Here the question was which of 13 crystals that contain sulfur reaches a minimum direct gap of 3.1 eV, to within 0.1 eV. The candidates were done one after another with HSE06@PBE in GPAW. The structures were not relaxed with the same method. That step had been done with PBE+D3(BJ) beforehand. Before starting, we already had the mean atomic mass for all candidates, given in the following table.

```
candidate  structure  mean atomic mass (u)
GaTlS2          P3m1                 84.56
SI2O6           C2/c                 42.43
Sn5Se9S         P3m1                 89.09
ZrPtS4          P2/c                 69.09
As2Se3S11        P-1                 46.21
HfS2            Pa-3                 80.87
Bi4Se5S           Pm                126.28
HfSn2Se5S         Cm                 93.65
Mo2TeSeS2         Pm                 77.10
In2S3           R-3m                 65.16
HfSn3SeS7       P3m1                 69.83
HfPtSe2S2      P-3m1                 99.27
Se2S              C2                 63.33
```

Earlier results for crystals that contain sulfur show that those with a higher mean atomic mass mostly have a smaller minimum direct gap. That gives a sensible way to choose which candidate to try.

1. I started with HfS2, which gives 1.7 eV.
2. Too low, so the next choice is a crystal whose mean atomic mass is lower. That is SI2O6, at 42.43 u, and it comes out at 3.1 eV.

This is close enough to the target of 3.1 eV, so the search ends here, after two runs.